At which strain along [111] under uniaxial stress does KH (rock salt) reach a transverse strain of 0.474 %, within 0.040 %? Runs with r2SCAN in VASP 6.6.1 answer this. Only -2, -1, +1 and +2 % are open for calculation.

The starting run, at +2 %, yields −0.416 %.
Current result: too low. Because a crystal that is stretched in one direction usually shrinks across it, −1 % is the setting to try next. The run gives 0.220 %.
Drawing a line through the last two results gives about −2.2 %. At −2 % the result is 0.449 %.
This result is close enough to 0.474 %, and the search ends.